**Tuning the minimum optical phonon frequency of GaIn2N3 (P-3m1) through the biaxial strain in the (0001) plane**

Which biaxial strain in the (0001) plane gives GaIn2N3 (P-3m1) a minimum optical phonon frequency of 106.09 cm⁻¹? We accept any result within 2.00 cm⁻¹. To find out, we run PBEsol calculations in VASP. Keep in mind that only a few settings are available. They are -2, -1, 0, +1 and +2 %.

Our starting point is −1 %. There the calculation gives 109.50 cm⁻¹. This value is too high. One run does not tell us which way to go. So we make a second run at 0 %, which gives 105.49 cm⁻¹. The result is close enough to the target of 106.09 cm⁻¹. We can stop the search now.